The question here is which pressure gives MgO (rock salt) a volume per atom of 9.62 Å³, within 0.01 Å³, and we settled it with PBE calculations in CP2K. The available runs are restricted to 0, 1.5, 3 and 4.5 GPa, and intermediate settings were not computed.

Starting at 0 GPa, we obtain 9.90 Å³.

Given that pressure lowers the volume per atom, a value that is too high points toward 3 GPa, and the run there gave 9.71 Å³.

A linear estimate from the last two runs points to about 4.4 GPa. We used 4.5 GPa, as near to this as possible, and found 9.61 Å³.

That is close enough to the target, 9.62 Å³, and the search stops here after three runs.